## Adjusting the pressure to set the lattice parameter b of BiSbS3 (Immm)

Calculations with r2SCAN+D3(BJ) in VASP were made to find at which pressure the lattice parameter b of BiSbS3 (Immm) would come to 5.076 Å, with a tolerance of 0.002 Å. Calculations could be performed at 0, 2, 4 and 6 GPa, and at these settings alone.

At 2 GPa, the first calculation yielded 5.117 Å. The value obtained so far was too high. Since pressure usually shortens the lattice parameters, the next run used 4 GPa, which gave 5.100 Å. By a linear estimate through the last two points, the target lay at about 6.8 GPa. At 6 GPa, the nearest setting that could be used, the result was 5.075 Å. The result was therefore close enough to the target of 5.076 Å, and no further runs were made.